For 10 crystals of space group P3m1, the minimum direct gap is not yet known. The crystal that reaches 0.6 eV, within 0.1 eV, is located by calculating the candidates successively with HSE03 in VASP 6.6.1. All structures used here were first relaxed with r2SCAN.

Known in advance for all candidates is the mean atomic mass, as listed here:

| candidate | mean atomic mass (u) |
|---|---|
| GeC5 | 22.11 |
| ScGaN2 | 35.67 |
| InB2PN2 | 32.57 |
| GaIn2SbP2 | 80.51 |
| ZnHgTeSe | 118.14 |
| GeSnC4 | 39.90 |
| LaScO3 | 46.37 |
| AlB2PN2 | 17.93 |
| AlIn2AsP2 | 65.58 |
| GaB2PN2 | 25.06 |

Among crystals of space group P3m1, a higher mean atomic mass has generally gone together with a smaller minimum direct gap in earlier results, and the search makes use of this.

1. For ZnHgTeSe, the first candidate, the calculation yields 0.4 eV.
2. A lower mean atomic mass is called for, as the last value was too low. For GaIn2SbP2, with a mean atomic mass of 80.51 u, the calculation gives 0.6 eV.

The search thus ends with this crystal, whose value matches the target of 0.6 eV within the tolerance.